Picking out one of the crystals of space group R3m by its net spin moment per atom

The task is to pick, from 9 crystals of space group R3m, one with a net spin moment per atom of 0.212 μB, allowing 0.040 μB either way. The net spin moment per atom of each candidate is calculated with PBEsol in GPAW, one at a time.

Earlier calculations already give the volume per atom of each candidate, as listed in the following table.

```json
[
  {"candidate": "HfVSiC", "volume per atom (Å³)": 13.365},
  {"candidate": "CrCdSe2", "volume per atom (Å³)": 25.459},
  {"candidate": "CrAgSeS", "volume per atom (Å³)": 18.853},
  {"candidate": "Mn2Pt2SnSb", "volume per atom (Å³)": 19.088},
  {"candidate": "Co3Si2SeS", "volume per atom (Å³)": 12.844},
  {"candidate": "CdCoTe2", "volume per atom (Å³)": 27.501},
  {"candidate": "TiCrCN", "volume per atom (Å³)": 8.995},
  {"candidate": "Fe2BiPO6", "volume per atom (Å³)": 12.089},
  {"candidate": "CrAgTeSe", "volume per atom (Å³)": 26.152}
]
```

For crystals of space group R3m, earlier results show that the volume per atom and the net spin moment per atom mostly rise together, so that a larger volume per atom goes with a larger net spin moment per atom. We used this trend to pick the next candidate.

We start with CrAgTeSe. Its net spin moment per atom is 0.750 μB. The result is above the target. Following the rule of thumb, we turn to a smaller volume per atom and try HfVSiC (13.365 Å³), which gives 0.100 μB. This is too low, so we next take a crystal with a larger volume per atom: CrAgSeS, whose volume per atom is 18.853 Å³. It gives 0.750 μB. After three runs, the search ends without a match. The results so far and the rule that guided the search indicate that the crystal we want should have a volume per atom between 13.365 Å³ and 18.853 Å³. None of the candidates left untried falls in that range, however. The closest result came from HfVSiC, at 0.100 μB.